We want to find the pressure at which the maximum atomic spin moment of FeAs (Pnma) comes to 1.154 μB, to within 0.020 μB, and use PBE calculations in CP2K for this purpose. We cannot choose the setting freely, because runs are possible only at 0, 5, 10 and 20 GPa.

At 0 GPa, the starting point, the result is 1.427 μB. Since the first run, made at the end of the range, gave a value that was too high, every setting that could lower it lies on the same side. We take 5 GPa next and find 1.270 μB. From a straight line through the two latest points, the target should lie near 8.7 GPa. The closest setting available, 10 GPa, yields 1.149 μB. With 1.149 μB at 10 GPa, the target of 1.154 μB is met, and the search ends after three runs.